# On the share of Si replaced by P required for a prescribed lattice parameter c of SiC (P3m1)

At which share of Si replaced by P does the lattice parameter c of SiC (P3m1) attain 12.6051 Å, within a tolerance of 0.0020 Å? This question is addressed by SevenNet-l3i5 calculations in SevenNet 0.13.0. Runs could be performed exclusively at 0, 2.86, 5 and 20 %, and no intermediate settings were considered.

The first run, at 2.86 %, gives 12.6432 Å. The result exceeds the target. As the direction of the dependence is not yet known, a further run at 0 % is performed, yielding 12.6517 Å. A linear estimate from the last two runs gives about 15.7 %. The nearest setting that can be used is 20 %, yielding 12.6052 Å. The result agrees with the target of 12.6051 Å within the tolerance, which concludes the search.